## Finding the pressure that gives B2AsN (P-4m2) a chosen lattice parameter a

Using PET-OMat-S in UPET, we search for the pressure at which the lattice parameter a of B2AsN (P-4m2) comes to 3.0061 Å, allowing a deviation of 0.0020 Å. The calculations cover only the settings 0, 3, 6 and 9 GPa.

The first run, at 0 GPa, gives 3.0227 Å. The value so far is too high. Since pressure usually shortens the lattice parameters, the next run moves to 3 GPa, which gives 3.0063 Å. With 3.0063 Å at 3 GPa, we reach the target. The search takes two runs in all.